My aim was to find a crystal among 10 crystals of space group P4mm with an elastic constant C33 of 41 GPa, allowing a deviation of 10 GPa. Each candidate was calculated separately with PET-OMAD-S in UPET. From earlier calculations, I already knew the volume per atom of each candidate. These values are listed here:

<table>
<tr><th>candidate</th><th>volume per atom (Å³)</th></tr>
<tr><td>Hf2Si2PI</td><td>19.55</td></tr>
<tr><td>Ti2Ge2SeS</td><td>15.94</td></tr>
<tr><td>Hf2Si2SeS</td><td>16.93</td></tr>
<tr><td>YMg2PC</td><td>17.78</td></tr>
<tr><td>YMg2AsC</td><td>18.13</td></tr>
<tr><td>ReMoO6</td><td>13.39</td></tr>
<tr><td>PbTiO3</td><td>12.64</td></tr>
<tr><td>ScAl2InN4</td><td>10.27</td></tr>
<tr><td>Zr2Ge2SeS</td><td>17.97</td></tr>
<tr><td>Hf2Ge2SeS</td><td>17.63</td></tr>
</table>

Since earlier results for crystals of space group P4mm show that a larger volume per atom mostly means a lower elastic constant C33, I used the volume per atom to decide where to look next.

My first calculation was for YMg2PC, with a result of 81 GPa.

Because the result was too high, I looked for a larger volume per atom and chose YMg2AsC at 18.13 Å³. I got 78 GPa.

Since the result was above the target, I moved to a larger volume per atom and tried Hf2Si2PI (19.55 Å³), which gave 41 GPa.

This crystal matches the target of 41 GPa within the tolerance, which ended my search.